We look among 10 crystals of space group Cm that contain phosphorus for a band gap of 0.32 eV within 0.07 eV, calculating one candidate after another with r2SCAN in GPAW. The table lists the mean nearest-neighbour distance of every candidate, as known from earlier calculations.

| candidate | mean nearest-neighbour distance (Å) |
|---|---|
| In4As3P | 2.60 |
| TaNb2AsP2 | 2.55 |
| In6Sb2As2PN | 2.50 |
| WMoAs2P2 | 2.36 |
| Ta3Nb3AsP5 | 2.54 |
| TaWMoP3 | 2.46 |
| KPTeH2O3 | 1.55 |
| Li2AsPS6 | 2.17 |
| Al3In2As4P | 2.46 |
| Ga8As7P | 2.44 |

Earlier results for crystals of space group Cm that contain phosphorus show that those with a larger mean nearest-neighbour distance mostly have a smaller band gap. This guides the choice. Al3In2As4P comes first and yields 1.54 eV. Above the target, so a larger mean nearest-neighbour distance is needed: In4As3P, at 2.60 Å, gives 0.30 eV. The result meets 0.32 eV within the tolerance, and this crystal is the one looked for.